Crystals that contain oxygen: selection of a crystal with a given band gap

For 15 crystals that contain oxygen, the task is to find one whose band gap equals 4.3 eV within 0.2 eV, by calculating the band gap of single candidates in VASP with PBE+rVV10L. These calculations start from structures relaxed with a different method, PBE+D3(BJ).

Known values of the mean atomic mass for all candidates are given in the following table.

```
candidate  structure  mean atomic mass (u)
CdSnO2        P2_1/m                 65.78
MgSnO2            Pm                 43.75
LaBiS2O       P4/nmm                 85.60
MgH2O2         P-3m1                 11.66
LiAsO2          P3m1                 28.46
V2O5          P2_1/m                 25.98
NbWO4          P-6m2                 56.79
SbBrO         P4/nmm                 72.55
LiPO2           P3m1                 17.48
Bi3Te2O        P-3m1                149.69
LiBiO2         P-6m2                 61.98
Ta2O5         P2_1/m                 63.13
AsPO4           Pnma                 28.32
NaBH4O4       P2_1/c                 10.18
ZnSnO2            Pm                 54.02
```

Among crystals that contain oxygen, a higher mean atomic mass has mostly been found together with a smaller band gap in earlier results, and the search is guided accordingly.

The search begins with NbWO4, giving 0.0 eV.

To bring the value up, the next pick had a lower mean atomic mass. It was NaBH4O4, whose mean atomic mass was 10.18 u, and the result was 5.0 eV.

Joining the last two results by a straight line, the target corresponds to a mean atomic mass of approximately 16.71 u. The calculation for LiPO2, the nearest remaining candidate at 17.48 u, gave 1.5 eV.

Being below the target, the result points to a lower mean atomic mass. For MgH2O2 (mean atomic mass 11.66 u), the calculation gave 4.4 eV.

The target of 4.3 eV is thereby met within the tolerance, and this crystal is identified as the one sought.